The volume per atom of Ga2TeSe (R3m) as a function of biaxial strain in the (0001) plane

For Ga2TeSe (R3m), we seek the biaxial strain in the (0001) plane that brings the volume per atom to 27.0 Å³, allowing a deviation of 0.1 Å³. The values come from VASP 6.6.1 calculations with rev-vdW-DF2. Calculations are available at -3.6, -2.4, -1.2 and 0 % and at no other settings.

We begin at 0 %, where the calculation yields 27.8 Å³. The value so far is too high. Since stretching a crystal usually gives it more volume, the next setting is -1.2 %, which gives 27.4 Å³. Drawing a straight line through the two latest points, one expects the target at roughly -2.4 %. At -2.4 %, the nearest setting available, the calculation gives 27.0 Å³. The target of 27.0 Å³ is thereby met within the tolerance, after three runs in all.

In the table below, the runs are listed once more, in the order in which they were performed.

```
strain (%)  volume per atom (Å³)
0                           27.8
-1.2                        27.4
-2.4                        27.0
```